Among 14 crystals of space group Pmmm, we look for a density of 4.93 g/cm³ with a tolerance of 0.30 g/cm³. The density of each candidate is calculated with r2SCAN in GPAW, one at a time. For every candidate, the mean atomic mass is already known. It is listed in the table below.

```
candidate  mean atomic mass (u)
Hf2SiGe                     114
FeCoPdPt                    104
AlCuAgPt                     98
Hf2TaVSi4                    88
Ta3NbW4                     171
CdSiB4                       31
TiPtSi2                      75
NbAlCuRu                     71
Cs3NaH4                      53
Ti2AlCu                      47
Ti3TaSi4                     55
CsGeI2Br                    108
YSc5N6                       33
TaNb3C4                      63
```

The choice is guided by earlier results for crystals of space group Pmmm. In these, the crystals with a higher mean atomic mass mostly also have a higher density.

The first candidate is NbAlCuRu. Its density comes out as 8.13 g/cm³. The result is above the target. The next choice is a crystal with a lower mean atomic mass: Ti2AlCu, at 47 u. It gives 5.14 g/cm³. This result is within the tolerance, so this is the crystal being sought.